Determination of the pressure that sets the volume per atom of Cs2Pb2Br3Cl3 (P-4m2)

Calculations with PBEsol in VASP 6.6.1 determine which pressure brings the volume per atom of Cs2Pb2Br3Cl3 (P-4m2) to 33.4 Å³, within 0.2 Å³. Only the settings 0, 1, 2 and 4 GPa are accessible to the calculations.

Starting point: 1 GPa, with a result of 36.5 Å³.

The current value is too high. Since pressure lowers the volume per atom, the next run moves to 4 GPa, which gives 33.4 Å³.

This is within the tolerance of the target, and the search stops after two runs.